This section determines the biaxial strain in the (0001) plane at which the maximum zone-centre phonon frequency without LO shift of CrFeO3 (R-3) equals 844 cm⁻¹ to within 2 cm⁻¹, using rigid-ion Morse calculations in LAMMPS 22 Jul 2025. Calculations can be carried out only at -2, -1, 0, +1 and +2 %.

Starting at −2 %, the calculation returns 867 cm⁻¹.

The search began at an extreme of the available settings. The value obtained there was too high, which leaves only settings on one side. Of these, 0 % is taken next and gives 851 cm⁻¹.

Linear estimation from the last two results places the target near +0.9 %. The closest setting available is +1 %, where the value is 843 cm⁻¹.

Since this is within the tolerance, the search terminates here, having required three runs.